This entry searches 13 crystals that contain selenium for one with a band gap of 1.96 eV, within 0.08 eV. Candidates are calculated one by one with PBE in GPAW. Relaxation of the structures was done earlier, with PBEsol. For every candidate, the mean atomic mass is already known. It is listed below.

| candidate | structure | mean atomic mass (u) |
|---|---|---|
| AlCuSe2 | I-42d | 62 |
| Ba2CaWSe6 | I4/m | 97 |
| MgZnSeS | R3m | 50 |
| Mg6TeSe2S3 | Cm | 44 |
| Ni3PtTe3Se | P3m1 | 104 |
| NaLi3Se2 | Cmme | 34 |
| Li2TaOsSe6 | R3 | 86 |
| Sn4Pb6Te6SeS3 | C2 | 133 |
| Cd6Te3SeS2 | P31m | 100 |
| Hg4Te3Se | P3m1 | 158 |
| CaZnSe2 | P3m1 | 66 |
| MgZnHg2Se4 | Pmm2 | 101 |
| GaInSe2 | I222 | 86 |

For crystals that contain selenium, earlier results indicate that the band gap is mostly smaller where the mean atomic mass is higher. The search uses this to decide which candidate to try.

The first candidate is CaZnSe2. Its band gap is 1.39 eV. Below the target. A lower mean atomic mass is needed, so Mg6TeSe2S3 comes next, with 44 u. Its result is 2.07 eV. A straight line through the last two results puts the target at a mean atomic mass of about 48 u. Of the candidates left, MgZnSeS comes nearest, with 50 u. It gives 2.00 eV. This is the one that was looked for, with the target of 1.96 eV met.